### Finding the strain along [100] under uniaxial stress that gives Ni8W (I4/mmm) the wanted transverse strain

At which strain along [100] under uniaxial stress does the transverse strain of Ni8W (I4/mmm) reach -0.742 %, within 0.070 %? We answer this with r2SCAN calculations in the unnamed plane-wave code. The choice is restricted to the settings -2.4, -1.2, +1.2 and +2.4 %, since runs are possible at these values only.

The search begins at +1.2 %, with a result of -0.375 %. It is well established that a crystal that is stretched in one direction usually shrinks across it. With the current value too high, the sensible next choice is +2.4 %, and it yields -0.753 %. The result falls within the tolerance, which completes the search in two runs.